Adjusting pressure to set the lattice parameter c of H2C6S2I2O (P-1)

Target: lattice parameter c of H2C6S2I2O (P-1) equal to 9.4537 Å, tolerance 0.0200 Å. Variable: pressure. Method: HSE06+D3(BJ). Program: the unnamed code. Runs are available only at the following settings: 0, 1.5, 3 and 4.5 GPa.

Run 1, at 0 GPa: 9.6551 Å. Because pressure usually shortens the lattice parameters, and the value obtained so far is too high, the search moves to 1.5 GPa. This run gives 9.4627 Å. This is within the tolerance, and the search ends.